At which strain along [100] under uniaxial stress does the density of Hf5NbN6 (C2/m) reach 12.74 g/cm³, to within 0.01 g/cm³? Calculations with MACE-MPA-0 in MACE are used to find out. Calculations can be run only at the following settings: -2, -1, 0, +1 and +2 %.

At 0 %, the starting point, the result is 12.79 g/cm³.
As things stand the result is too high. We know that stretching a crystal usually lowers its density, and this points towards +2 %. That setting gives 12.69 g/cm³.
The last two points, joined by a straight line, reach the target at about +1.0 %. The closest available setting, +1 %, gives 12.74 g/cm³.
The value lies inside the tolerance, so the search finishes with three runs.